Candidates for a given maximum zone-centre phonon frequency without LO shift among crystals of two elements

It is to be found which of 14 crystals of two elements reaches a maximum zone-centre phonon frequency without LO shift of 488.5 cm⁻¹ to within 10.0 cm⁻¹. For this, PET-MAD-S 1.6 calculations in UPET 0.3.1 are run on one candidate at a time.

Known values of the mean atomic mass are available for every candidate, as listed here.

| candidate | structure | mean atomic mass (u) |
|---|---|---|
| MgAl | R-3m | 25.6 |
| Ge3Sn2 | Cm | 91.1 |
| RhRu3 | Cu3Au type | 101.5 |
| MgAg | CsCl type | 66.1 |
| Ta3Mo5 | Pmmm | 127.8 |
| Cu2Au | cubic Laves | 108.0 |
| Ti2O3 | R-3c | 28.7 |
| HfRu | CsCl type | 139.8 |
| GaMo2 | P6_3/mmc | 87.2 |
| RbN3 | P4/mmm | 31.9 |
| ZnCu6 | R-3m | 63.8 |
| InPt3 | Cu3Au type | 175.0 |
| Nb2F | Fmmm | 68.3 |
| Pd2Pb3 | P-3m1 | 166.9 |

In choosing candidates, use is made of earlier results for crystals of two elements, in which a lower maximum zone-centre phonon frequency without LO shift was mostly found where the mean atomic mass was higher.

A first calculation was made for InPt3, giving 178.1 cm⁻¹.

To bring the result up, a candidate with a lower mean atomic mass is needed. The next calculation is for HfRu, with a mean atomic mass of 139.8 u, and gives 156.5 cm⁻¹.

With HfRu, the result moved in the wrong direction, contrary to the rule of thumb. The mean atomic mass alone is evidently not decisive, and the search was carried on. Since the result was too low, Cu2Au was chosen next for its lower mean atomic mass of 108.0 u. A value of 347.6 cm⁻¹ was obtained.

A linear estimate from the last two results places the target near a mean atomic mass of 84.6 u. The closest remaining candidate is GaMo2, at 87.2 u, for which 276.8 cm⁻¹ was obtained.

Contrary to the rule of thumb, GaMo2 gave a value further from the target, which shows that the mean atomic mass does not decide the matter alone. The search was then continued. To bring the result up, a candidate with a lower mean atomic mass is needed. The next calculation is for Nb2F, with a mean atomic mass of 68.3 u, and gives 494.1 cm⁻¹.

With this result, the crystal sought is identified, and the search is stopped.